## The density of Nb2WMoSe8 (Pmm2) as a function of strain along [001] under uniaxial stress

We seek the strain along [001] under uniaxial stress that brings the density of Nb2WMoSe8 (Pmm2) to 7.488 g/cm³. The tolerance is 0.005 g/cm³. Calculations use PBE+D3(BJ) in VASP 6.6.1. Calculations are available only at -2.25, -1.5, -0.75 and 0 %.

At 0 %, the result is 7.458 g/cm³. The value so far is too low. Since stretching a crystal usually lowers its density, the next run uses -1.5 %. It gives 7.524 g/cm³. Drawing a straight line through the last two results points to about -0.68 %. At the nearest setting, -0.75 %, the result is 7.491 g/cm³. This is within the tolerance of the target, so the search stops.